Finding a crystal with a target volume per atom among crystals that contain lithium

This section describes a search among 10 crystals that contain lithium for a volume per atom of 15.954 Å³, within a tolerance of 0.600 Å³. Each candidate was calculated in turn with PET-OMAD-S as implemented in UPET.

The mean atomic mass of every candidate is known in advance and is listed below.

```json
[
  {"candidate": "LiAg2 (CdI2 type)", "mean atomic mass (u)": 74.23},
  {"candidate": "Li2Zn (I4/mmm)", "mean atomic mass (u)": 26.42},
  {"candidate": "Li2MoSnO6 (R-3)", "mean atomic mass (u)": 32.45},
  {"candidate": "LiAuSn2 (P-3m1)", "mean atomic mass (u)": 110.33},
  {"candidate": "NaLiSe (P4/nmm)", "mean atomic mass (u)": 36.30},
  {"candidate": "K2LiBiI6 (Fm-3m)", "mean atomic mass (u)": 105.55},
  {"candidate": "Li3V3SeS5 (Cm)", "mean atomic mass (u)": 34.41},
  {"candidate": "Li2ClF (P4/mmm)", "mean atomic mass (u)": 17.08},
  {"candidate": "Li3La (Cu3Au type)", "mean atomic mass (u)": 39.93},
  {"candidate": "CsLiCrO4 (F-43m)", "mean atomic mass (u)": 36.55}
]
```

In earlier results for crystals that contain lithium, the mean atomic mass and the volume per atom mostly rise together, so that a higher mean atomic mass goes with a larger volume per atom. We use this to pick candidates.

The search begins with NaLiSe. Its volume per atom is 19.730 Å³. Since the result is too high, we moved to a lower mean atomic mass and calculated Li2ClF (17.08 u), obtaining 12.720 Å³. A linear estimate from the last two results places the target near a mean atomic mass of 25.95 u. The closest remaining candidate is Li2Zn, at 26.42 u, which gives 15.829 Å³. This crystal is the one we were looking for, and the search ends here.